At which share of Sc replaced by Al does the effective electron mass of Sc3InO6 (R3) come to 0.407 mₑ, within 0.010 mₑ? Calculations with PBEsol in VASP are used to answer this. Calculations are available only at the following settings: 0, 33.3, 66.7 and 100 %.

The first setting tried is 33.3 %, and the value there is 0.460 mₑ. Too high so far. To find out which way to move, a second run is made at 66.7 %, and it yields 0.410 mₑ. This value is acceptable, being within the tolerance, and the search concludes with two runs in all.